Objective: a minimum optical phonon frequency of 141 cm⁻¹ ± 4 cm⁻¹ among 8 crystals of space group Pnnm. Method: PBE in CP2K 2026.2, one candidate per run.

Earlier calculations give the following values of mean nearest-neighbour distance for the candidates.

| candidate | mean nearest-neighbour distance (Å) |
|---|---|
| FeSe2 | 2.3817 |
| RuS2 | 2.3040 |
| FeP2 | 2.2457 |
| OsSe2 | 2.4801 |
| FeS2 | 2.2365 |
| IrTe2 | 2.7129 |
| RuSe2 | 2.4838 |
| FeTe2 | 2.5878 |

Earlier results for crystals of space group Pnnm show that those with a larger mean nearest-neighbour distance mostly have a lower minimum optical phonon frequency. This guides the choice of candidates.

Run 1: FeTe2, 118 cm⁻¹. Too low. Moving to a smaller mean nearest-neighbour distance, RuSe2 (2.4838 Å) is calculated and yields 123 cm⁻¹. This is too low, so a crystal with a smaller mean nearest-neighbour distance is next: FeSe2, with 2.3817 Å. It gives 144 cm⁻¹. The value agrees with 141 cm⁻¹ within tolerance, which identifies this crystal as the one being searched for.